We calculate the band gap of 15 crystals that contain aluminium one by one with r2SCAN+D3(BJ) in GPAW until one reaches 3.7 eV within 0.1 eV. These calculations start from structures that we relax beforehand with PBEsol. We already know the mean atomic mass of all candidates, as the following table shows.

<table>
<tr><th>candidate</th><th>mean atomic mass (u)</th></tr>
<tr><td>AlAs (zinc blende)</td><td>51.0</td></tr>
<tr><td>AlIn2Sb2As (P3m1)</td><td>95.8</td></tr>
<tr><td>AlGaB2N4 (Amm2)</td><td>21.8</td></tr>
<tr><td>Al2InAs3 (I-4m2)</td><td>65.6</td></tr>
<tr><td>AlGaInN3 (P3m1)</td><td>42.3</td></tr>
<tr><td>GaAlSb2 (Cm)</td><td>85.1</td></tr>
<tr><td>Al2HgS4 (I-4)</td><td>54.7</td></tr>
<tr><td>AlBP2 (P3m1)</td><td>24.9</td></tr>
<tr><td>AlGa2BN4 (Amm2)</td><td>29.2</td></tr>
<tr><td>AlGa2In2As5 (Imm2)</td><td>77.1</td></tr>
<tr><td>AlGaInN3 (P2_1)</td><td>42.3</td></tr>
<tr><td>AlGa5P6 (P3m1)</td><td>46.8</td></tr>
<tr><td>Al2AsP (R3m)</td><td>40.0</td></tr>
<tr><td>Al6PN5 (Cm)</td><td>21.9</td></tr>
<tr><td>CaLiAlF6 (P312)</td><td>20.9</td></tr>
</table>

For crystals that contain aluminium, earlier results show that the band gap mostly falls as the mean atomic mass rises, with a higher mean atomic mass giving a smaller band gap. This steers the search. We start with Al2AsP, which gives 1.7 eV. Too low. We therefore turn to CaLiAlF6, whose mean atomic mass is lower at 20.9 u, and obtain 8.8 eV. A linear estimate from the last two results suggests a mean atomic mass of roughly 34.6 u. The closest remaining candidate is AlGa2BN4, with 29.2 u, whose calculation yielded 3.1 eV. The linear estimate through the last two points is a mean atomic mass of 28.3 u. The nearest candidate still open is AlBP2, with 24.9 u. The result is 0.6 eV. AlBP2 does not follow the rule of thumb: its result moves away from the target. Other factors besides mean atomic mass play a part, and we keep searching. We are below the target and move to a lower mean atomic mass: AlGaB2N4, at 21.8 u, yields 3.7 eV. This is the crystal in question, and the search ends after five runs.